For GeSb2Te2Se2 (single layer), find the biaxial strain in its plane that gives a mean nearest-neighbour distance of 2.851 Å, within 0.001 Å. Method PBEsol, program VASP. Choice of setting is restricted to -1.5, -0.75, 0, +0.75 and +1.5 %.

Run 1, at 0 %, gives 2.845 Å. Value too low. Because stretching a crystal usually moves its atoms apart, the search moves to +1.5 %. Result: 2.858 Å.

By a linear estimate the target lies at about +0.69 %. Next run at +0.75 %, the nearest setting: 2.851 Å. This is within tolerance, and the search ends after three runs.